### Search among crystals that contain palladium for a wanted formation energy

Question: which of 14 crystals that contain palladium has a formation energy of -0.56 eV/atom, within 0.03 eV/atom? The formation energy is calculated for one candidate at a time with PET-OMat-S in UPET.

Earlier calculations give the following volume per atom for the candidates.

| candidate | structure | volume per atom (Å³) |
|---|---|---|
| AgPdSn8 | C222 | 25.819 |
| Ni3PdSiGe3 | Pm | 14.035 |
| Pd4Si3Ge | Cmc2_1 | 15.467 |
| InPd2Sn | P4/mmm | 18.561 |
| NiPdSn8 | C222 | 24.256 |
| Ni2PdPtSi2Ge2 | Pm | 14.458 |
| Co3Ni4Pd | P2/m | 11.430 |
| Pd2BC2 | I4/mmm | 11.322 |
| SrPdPt | P-4m2 | 20.574 |
| CoPdSiGe | P2_1 | 13.819 |
| Au3Pd2 | C2/m | 16.823 |
| SrZnPdGe2 | I-4m2 | 20.347 |
| SrZrPd2Bi2 | R3m | 26.313 |
| Sr2Au3PdGe4 | Ibam | 21.711 |

Among crystals that contain palladium, those with a larger volume per atom have mostly had a lower formation energy in earlier results. The choice follows this trend.

Starting with InPd2Sn, the formation energy comes out as -0.44 eV/atom. A larger volume per atom should lower the result. Candidate SrZnPdGe2 (20.347 Å³) gives -0.55 eV/atom. The target was -0.56 eV/atom, and this crystal meets it. Search stopped after two runs.